The question is which thickness of a film with (110) faces brings the ionisation energy of TiO2 (P4_2/mnm) to 7.264 eV, within 0.010 eV. Each run uses PBE in CP2K 2026.2. The structures used here were relaxed with LDA in advance. Only the settings 6.4, 9.7, 12.9 and 16.1 Å are available for runs.

The search starts at 12.9 Å and gets 7.352 eV. That is too high, and one run does not show which way to go. A second run at 9.7 Å gives 7.377 eV. The value moved away from the target, so the search turns to 16.1 Å: 7.270 eV. The result lies within tolerance, and the search is complete after three runs.